This section looks for a volume per atom of 25.13 Å³, to within 0.70 Å³, among 12 crystals of space group P-3m1. The volume per atom of each candidate is computed separately with rev-vdW-DF2 in VASP. Each candidate's mean atomic mass is known beforehand and is given here.

```json
[
  {"candidate": "Pb2Sb2O5", "mean atomic mass (u)": 81.99},
  {"candidate": "GeSb4Te6S", "mean atomic mass (u)": 113.11},
  {"candidate": "Co2RuSi6", "mean atomic mass (u)": 43.05},
  {"candidate": "CrTe2", "mean atomic mass (u)": 102.40},
  {"candidate": "TaPt2Se6", "mean atomic mass (u)": 116.10},
  {"candidate": "Ge2Sb2Te5", "mean atomic mass (u)": 114.09},
  {"candidate": "CdPbTe2", "mean atomic mass (u)": 143.70},
  {"candidate": "TaMoTe3Se", "mean atomic mass (u)": 123.11},
  {"candidate": "PtSnS4", "mean atomic mass (u)": 73.67},
  {"candidate": "Hf2VSe6", "mean atomic mass (u)": 97.97},
  {"candidate": "Sc2CdSnO6", "mean atomic mass (u)": 41.70},
  {"candidate": "Hf2TiSe4S2", "mean atomic mass (u)": 87.21}
]
```

The choice is guided by earlier results for crystals of space group P-3m1, in which a higher mean atomic mass mostly coincides with a larger volume per atom. We start with Pb2Sb2O5, which gives 16.64 Å³. This is too low, so a crystal with a higher mean atomic mass is next: TaMoTe3Se, with a mean atomic mass of 123.11 u. It gives 24.80 Å³. This crystal meets the target of 25.13 Å³ within the tolerance, and the search stops.